Matching a wanted density among crystals of space group Im-3

Among 10 crystals of space group Im-3, we look for one whose density is 2.944 g/cm³, give or take 0.200 g/cm³, using PBEsol in Quantum ESPRESSO to calculate one candidate after another. What is known in advance is the mean atomic mass of each candidate, given in the following table.

```
candidate,mean atomic mass (u)
Al12W,39
LaRu4Sb12,118
NiP3,38
LaFe4P12,43
NiAs3,71
Ag12W,114
Ca3Hf4SnO12,57
NiSb3,106
SrMn7O12,33
MnAl12,29
```

Within crystals of space group Im-3, earlier results link a higher mean atomic mass to a higher density in most cases. That link steers the choice.

We begin with LaRu4Sb12. Its density comes out as 8.351 g/cm³. Since the result is too high, the search turns to NiP3, whose mean atomic mass is lower at 38 u. Its result is 4.348 g/cm³. The result lies above the target. We move to a crystal with a lower mean atomic mass, MnAl12 (29 u), and get 3.082 g/cm³. This crystal meets the target, and the search stops here.